How the uniaxial strain along z must be set to reach the wanted pressure in WC (P-6m2)

Find the uniaxial strain along z that brings the pressure of WC (P-6m2) to -1.7 GPa within 0.8 GPa. Calculations use PBE in the unnamed plane-wave code. We may carry out runs at -3, -2.5, -2, -1.5, -1, -0.5, +0.5, +1, +1.5, +2, +2.5 and +3 % and at no intermediate or additional settings.

A first calculation at -3 % yields 14.2 GPa. The value so far is too high. Since stretching a crystal lowers the pressure in it, the next setting to try is -0.5 %, which gives 2.2 GPa.

A straight line through the last two runs reaches the target at about +0.31 %. The nearest available setting is +0.5 %, which gives -2.1 GPa. That is close enough to the target, so we stop here.

The runs described above are collected in the following table, in the order they were performed.

```
strain (%)	pressure (GPa)
-3	14.2
-0.5	2.2
0.5	-2.1
```